Solving for biaxial strain in the (0001) plane: the c-axis product of resistivity and mean free path of Ti (hcp)

The task: find the biaxial strain in the (0001) plane at which Ti (hcp) has a c-axis product of resistivity and mean free path of 9.4 ×10⁻¹⁶ Ω m², to within 0.1 ×10⁻¹⁶ Ω m². We compute with PBEsol in VASP 6.6.1. Runs are possible at -1.5, 0, +1.5 and +3 %, and at no other setting.

The search begins at 0 %, which gives 9.7 ×10⁻¹⁶ Ω m². The value is too high. A single run cannot show the direction, so a second run at +3 % follows and gives 11.3 ×10⁻¹⁶ Ω m².

The value drifts away from the target, so we switch to -1.5 %. The result is 9.4 ×10⁻¹⁶ Ω m². The result meets the target 9.4 ×10⁻¹⁶ Ω m² within the tolerance, and we stop here after three runs.